Setting the lattice parameter c of NbWMo2Se8 (P3m1) by adjusting the pressure

At which pressure does the lattice parameter c of NbWMo2Se8 (P3m1) reach 22.95 Å, within 0.04 Å? Calculations with GFN1-xTB in tblite 0.8.0 answer this. Only the settings 0, 2, 4, 6 and 8 GPa are available for the runs, so the answer has to be one of these.

We start at 0 GPa. The result is 23.80 Å.

It is known that pressure usually shortens the lattice parameters. Since the value so far is too high, this points the search toward 4 GPa, and that setting gives 23.21 Å.

From a straight line through the two latest points, the target should be near 5.8 GPa. At 6 GPa, the nearest possible setting, we get 23.04 Å.

We are moving the right way but have not arrived yet, so we continue to 8 GPa. The result is 22.92 Å.

This is within the tolerance of the target, so the search ends here.

If we interpolate between the runs, exactly 22.95 Å corresponds to about 7.50 GPa.